The aim is to identify the pressure for which the volume per atom of CuI (zinc blende) equals 26.35 Å³ to within 0.20 Å³. This is addressed by calculations with GPAW at the SCAN level. Runs are possible at 0, 2, 4 and 8 GPa only, and no other settings were considered.

The first calculation, at 0 GPa, gives 27.36 Å³. The last value was found to be too high. This points to the side of 4 GPa, because pressure lowers the volume per atom, and a value of 25.36 Å³ was obtained with that setting. The straight line through the two latest values crosses the target at roughly 2.0 GPa. Accordingly, 2 GPa is chosen as the nearest available setting, and 26.25 Å³ is obtained. The result therefore agrees with the target of 26.35 Å³ within the tolerance, so no further runs were made. In total, three runs were required.